The question is which share of Co replaced by Ru brings the formation energy of Co5Mo3 (R32) to 0.120 eV/atom, with a tolerance of 0.008 eV/atom. It is answered with r2SCAN calculations in VASP 6.6.1. Results can be obtained for 0, 20, 60, 80 and 100 %, and for no setting in between or beyond.

A first run at 80 % yields 0.140 eV/atom. This is above the target, and one run does not show which direction lowers it, so a second run is made at 60 %. It gives 0.148 eV/atom.

The change moved away from the target. A run on the other side, at 100 %, gives 0.121 eV/atom. This run is within the tolerance. No further settings are tried.

The table lists the runs above in the sequence in which they were made.

```
share replaced (%)  formation energy (eV/atom)
80                                       0.140
60                                       0.148
100                                      0.121
```